Goal: among 9 films with (11-20) faces, a crystal with an electron affinity of 3.76 eV (within 0.06 eV). Each candidate was run singly with PBE+D3 in SIESTA. Geometry: relaxed with PBE prior to the calculations recorded here. Known from previous calculations, the band gap of the candidates was as follows.

\begin{tabular}{lrrr}
\hline
candidate & crystal structure & film & band gap (eV) \\
\hline
Al4BiSbAs2(11-20) & R3m & 8.5 Å & 0.8 \\
AlInAs2(11-20) & R3m & 4.2 Å & 1.9 \\
Cs3HBr2(11-20) & P-6m2 & 7.3 Å & 2.7 \\
AlInO3(11-20) & R3c & 10.4 Å & 1.7 \\
AlGa3Sb2As2(11-20) & P3m1 & 8.4 Å & 1.1 \\
InGaZnO4(11-20) & R3m & 6.7 Å & 1.6 \\
AlCuNCl(11-20) & P3m1 & 4.9 Å & 1.0 \\
InBSbP(11-20) & P3m1 & 3.9 Å & 1.0 \\
MgZnO2(11-20) & P3m1 & 6.6 Å & 2.3 \\
\hline
\end{tabular}

Earlier results for films with (11-20) faces showed that those with a larger band gap mostly had a smaller electron affinity. This guided the choice of candidates. A first calculation on Al4BiSbAs2(11-20) gave an electron affinity of 3.85 eV. To bring the value down toward the target, a larger band gap was tried: AlCuNCl(11-20), at 1.0 eV, which gave 3.90 eV. AlCuNCl(11-20) went the wrong way, against the rule of thumb. The band gap evidently did not decide the result alone. Continued. Result too high. Moved to a larger band gap with AlGa3Sb2As2(11-20) (1.1 eV): 3.73 eV. Its result lay within the tolerance, so this was the crystal looked for. The search ended after three runs.